This section seeks the share of Si replaced by Sn that brings the mean nearest-neighbour distance of SiGe (zinc blende) to 2.6045 Å, within 0.0300 Å. The calculations are done with HSE06 in the unnamed plane-wave code. Within this work, runs are possible at 0, 25, 50, 75 and 100 % and at no other settings.

At 0 %, the first run yields 2.4038 Å. Because the opening run already used the outermost setting and came out too low, the search could move in one direction only. The next run used 25 %, with the result 2.4478 Å. The last step went the right way but not far enough, so the next run is at 50 %, further on. It gives 2.4878 Å.

Although the last step moved toward the target, it fell short, and 100 % is tried next, giving 2.6538 Å. From a straight line through the last two points, about 85 % should reach the target. Running at the nearest setting, 75 %, gives 2.5246 Å. Neither of the adjacent settings 75 % and 100 % meets the tolerance, although the target of 2.6045 Å lies between their results. The closest result belongs to 100 %, with 2.6538 Å. A linear estimate between the two puts the crossing at roughly 90 %.